Film height of ScSbTeSe2 (single layer) versus biaxial strain in its plane: search for a target value

We search for the biaxial strain in its plane that brings the film height of ScSbTeSe2 (single layer) to 6.518 Å, within 0.007 Å, using MACE-MPA-0 calculations in MACE 0.3.16. Calculations are available only at 0, +0.5, +1 and +2 %.

The first run, at +1 %, gives 6.588 Å.

Since the value is too high and one point gives no direction, +2 % is tried next, giving 6.519 Å.

The result meets the target of 6.518 Å within tolerance, so the search stops here, after two runs.